Here the goal is an ionisation energy of 5.54 eV for Ga2AsP (R3m), within 0.02 eV, and the setting to vary is thickness of a film with (11-20) faces. All runs use HSE06@PBE in GPAW. Structures came from an earlier relaxation with LDA. Keep in mind that calculations could only be done for 3.9, 5.8, 7.8 and 9.7 Å.

Starting at 7.8 Å, the result is 5.49 eV. The result falls short, but one point can't tell which way to move. At 5.8 Å, the second run gives 5.53 eV. Close enough: the result is within tolerance, and two runs were needed in total.